Which of 14 crystals of space group C222 has a minimum direct gap of 5.7 eV, within 0.2 eV? We calculated the minimum direct gap with r2SCAN in VASP 6.6.1, one candidate at a time. The volume per atom of each candidate, known from earlier calculations, is listed in the following table.

| candidate | volume per atom (Å³) |
|---|---|
| ZnCd3HgTe4Se | 32.563 |
| ZrSi2O6 | 17.069 |
| MgZnCd3Te4Se | 32.233 |
| Zn6Te4SeS | 25.925 |
| ZrHfSi2O8 | 11.294 |
| Ga4Cu2AsPSe4 | 21.723 |
| Cd6Te4SeS | 32.366 |
| Al2GaN3 | 10.740 |
| Y2Sc5GaN8 | 12.134 |
| Al6AsP5 | 20.856 |
| Zr2HfSiO8 | 12.634 |
| ZrHf2TiO8 | 13.367 |
| Hf2GeO6 | 21.669 |
| Cd3Te2Se | 29.483 |

Among crystals of space group C222, a larger volume per atom has mostly been found together with a smaller minimum direct gap in earlier results, and the selection of candidates was guided accordingly.

The calculation for Hf2GeO6, taken first, gives 5.1 eV.

Since the result is too low, ZrSi2O6, whose volume per atom is smaller at 17.069 Å³, was calculated next, giving 5.8 eV.

This agrees with the target of 5.7 eV within the tolerance, so this crystal is the one sought, identified after two runs.